## On the choice of pressure that gives ZnSiAs2 (I-42d) a desired volume per atom

The question here is at which pressure the volume per atom of ZnSiAs2 (I-42d) reaches 21.95 Å³, within 0.03 Å³, and calculations with SevenNet-0 in SevenNet are used to answer it. Runs are possible at no settings other than 0, 0.5, 1, 1.5 and 2 GPa, so the question can be answered only to within the spacing of this set.

The first run, at 0 GPa, gives 22.47 Å³. It is known that pressure lowers the volume per atom. With the current value too high, this fixes the side on which the search must continue, and the run with 0.5 GPa returned 22.29 Å³.

On a linear estimate based on the last two runs the target lies at roughly 1.44 GPa. Of the settings available, 1.5 GPa comes closest, and there the result is 21.94 Å³. At 1.5 GPa the value of 21.94 Å³ is close enough to 21.95 Å³, and the search is complete after three runs.